This brief looks among 11 crystals of space group Fm-3m that contain antimony for one with a maximum zone-centre phonon frequency without LO shift of 331 cm⁻¹, with a tolerance of 7 cm⁻¹. Runs use MACE-MPA-0 in MACE, one candidate at a time.

Earlier calculations give the volume per atom of each candidate:

| candidate | volume per atom (Å³) |
|---|---|
| Ba2AlSbO6 | 13.16 |
| Sr2SbPO6 | 12.89 |
| K2NbSbO6 | 13.11 |
| K2TaSbO6 | 13.04 |
| Ca2SbPO6 | 12.37 |
| ScCd2SbO6 | 12.98 |
| ScHg2SbO6 | 13.29 |
| ScZn2SbO6 | 12.60 |
| Ca2AlSbO6 | 11.64 |
| Li3Sb | 17.64 |
| Ba2SbPO6 | 13.84 |

Earlier results for crystals of space group Fm-3m that contain antimony show that those with a larger volume per atom mostly have a lower maximum zone-centre phonon frequency without LO shift. I use this to guide the choice.

Starting with Ba2AlSbO6, I obtain 662 cm⁻¹. Too high. I pick Li3Sb, with a larger volume per atom of 17.64 Å³, and get 335 cm⁻¹. This is the crystal I was looking for, so the search ends here.